The question considered here is the pressure at which Y2O3 (P-3m1) attains a static permittivity of 16.79, with a tolerance of 0.20. Calculations with PBE, carried out in VASP, are used to answer it. Calculations are available only at 0, 2.5, 5 and 10 GPa.

The search begins at 0 GPa, where the result is 21.76.

A value that is too high at the very edge of the range leaves only one direction open. Accordingly, 2.5 GPa is tried next, with a result of 20.02.

On a linear estimate from the last two points, the target would be met at about 7.1 GPa. A run at 5 GPa, the nearest setting available, gives 18.69.

A straight line through the two most recent results suggests the target near 8.6 GPa. The closest available setting is at 10 GPa, and there the value is 16.85.

With this result inside the tolerance, the search is complete after four runs.